# Finding the pressure that gives TaNbS5 (I4mm) the volume per atom we want

Suppose we want the volume per atom of TaNbS5 (I4mm) to be 33.0 Å³, give or take 0.1 Å³. What pressure is needed? Calculations with PBEsol, using VASP 6.6.1, will tell us. We are limited to a fixed set of settings here, namely 0, 1, 2 and 3 GPa, so no other values can be chosen.

Starting at 0 GPa, we obtain 33.6 Å³. So far the value is too high. Since pressure lowers the volume per atom, the next setting to try is 1 GPa, which gives 33.0 Å³. At 1 GPa the result is 33.0 Å³, which meets the target of 33.0 Å³. It took two runs.